Search over pressure for W (bcc), target density 19.668 g/cm³ within 0.020 g/cm³, using PBEsol in VASP. Settings other than 0, 2, 4 and 8 GPa cannot be run.

First run at 0 GPa: 19.437 g/cm³. Because pressure raises the density and the current value is too low, 2 GPa is tried next. It gives 19.555 g/cm³.

The last two points, joined by a straight line, give about 3.9 GPa. Closest available is 4 GPa, giving 19.671 g/cm³. This is within tolerance, and the search ends after three runs.